Calculations with PBEsol in VASP were run on 11 crystals that contain tantalum, one at a time, to find one whose effective hole mass reached 0.560 mₑ within 0.050 mₑ. The table below records the band gap of the candidates, taken from earlier calculations.

| candidate | structure | band gap (eV) |
|---|---|---|
| BaTaSbO6 | P312 | 2.7 |
| MgTaVO6 | Cm | 2.4 |
| Ta3SbO10 | Pmm2 | 1.3 |
| Li2TaVS6 | R3 | 0.4 |
| TaCrO4 | I4_1md | 0.9 |
| K2TaVO6 | Amm2 | 1.9 |
| LuYTa2O8 | P2 | 4.0 |
| LiTaNbHO6 | R3 | 2.9 |
| Ta2SbAsO8 | P1 | 2.3 |
| Ta2Fe2BiSb | P-4m2 | 0.8 |
| Y3Ta2Al3O14 | C2 | 3.5 |

The next candidate was chosen using earlier results for crystals that contain tantalum, in which a larger band gap mostly came with a larger effective hole mass.

Started with BaTaSbO6, which gave 1.864 mₑ.

Since the value was too high, the next candidate needed a smaller band gap. Li2TaVS6, at 0.4 eV, was run and gave 0.588 mₑ.

That matched the target of 0.560 mₑ within the tolerance, and the search among crystals stopped here.